For YPtBi (half-Heusler), I determine with optB88-vdW calculations in SIESTA the strain along [111] under uniaxial stress at which the uniaxial stress comes to 2.231 GPa within 0.200 GPa. Only the settings -2, -1, +1 and +2 % could be computed, so the answer has to be chosen from among them.

The initial run at -2 % gives a value of -2.169 GPa. At this point my result was too low. It is known that more stretching needs more tensile stress, so the next setting I chose was -1 %, and it yielded -1.014 GPa.

The last two runs, joined by a straight line, put the target at roughly +1.8 %. At +2 %, the nearest available setting, I find 2.091 GPa. This matches the target of 2.231 GPa within the tolerance, so I stopped the search after three runs.